Sought is the one among 13 crystals that contain indium whose band gap equals 2.1 eV within 0.1 eV. Each candidate is calculated in turn with LDA using GPAW 26.7.0. Structural relaxation preceded the calculations and was done with r2SCAN.

The following table lists the known mean atomic mass of every candidate.

| candidate | structure | mean atomic mass (u) |
|---|---|---|
| Sc2In2As3F3 | C2 | 60.13 |
| AlGa3InBP6 | P1 | 45.64 |
| InCuAg | P-6m2 | 95.41 |
| ZnAlInTe2S2 | C2 | 75.21 |
| Ga3InCd2S8 | C2 | 57.52 |
| AlIn3Sb4 | Cm | 107.31 |
| AlIn3N4 | Cm | 53.43 |
| In4AgAu | P4/mmm | 127.35 |
| In2O3 | P2_1/m | 55.53 |
| In2AsP | P4/mmm | 83.88 |
| ZnIn2S4 | spinel | 60.47 |
| Ga3InSb4 | P-43m | 101.38 |
| ScGa2InO6 | P-3m1 | 39.52 |

For crystals that contain indium, earlier results point to a trend: a higher mean atomic mass mostly comes with a smaller band gap. The choice of candidates follows it.

The first candidate is In2O3, with a band gap of 0.3 eV.

With the value below the target, ScGa2InO6 is tried next for its lower mean atomic mass of 39.52 u. The result is 2.1 eV.

Since the result falls within the tolerance of the target, this crystal is the answer and the search ends.